**A search of crystals of three elements for a given Debye temperature**

Which of 10 crystals of three elements reaches a Debye temperature of 495 K, within 20 K? Candidates are calculated one after another with rigid-ion Morse in LAMMPS.

Each candidate's mean atomic mass is known in advance:

```
candidate	structure	mean atomic mass (u)
MnZn2O3	Imm2	38.95
CaSnO3	R-3	41.36
BaLi2O2	I4_1/amd	36.64
Sc2ZrO5	Cmc2_1	32.64
Ca4ZnO5	I4/mmm	30.57
Ba2MnO3	C2/c	62.93
MgCo3O4	Cm	33.14
Ti3GeO8	C2/m	28.69
ZrGe3O8	Cmmm	36.43
Si3Ge2O10	Imm2	25.97
```

Earlier results for crystals of three elements mostly pair a higher mean atomic mass with a lower Debye temperature. The next candidate is chosen on that basis.

The search starts with ZrGe3O8: Debye temperature is 770 K. To bring the value down, CaSnO3 (mean atomic mass 41.36 u, so higher) is tried: 496 K. This is close enough to 495 K. The crystal sought has been found after two runs.